The mean nearest-neighbour distance of AlGa (R-3m) was calculated with MACE at the MACE-MPA-0 level for several values of the share of Ga replaced by Tl, until a value of 3.196 Å was reached within 0.020 Å. Only the settings 0, 25, 50 and 100 % could be sampled in the calculations.

A value of 2.887 Å resulted from the initial run at 0 %. The first run was performed at an end of the range of settings and fell short of the target. The remaining candidates therefore lay on one side only, and the calculation was repeated with 25 %, giving 2.978 Å. A straight line through the last two runs reaches the target at about 85 %. The nearest available setting, 100 %, gave 3.198 Å. The target of 3.196 Å is thus met within the tolerance, and the search was concluded after three runs.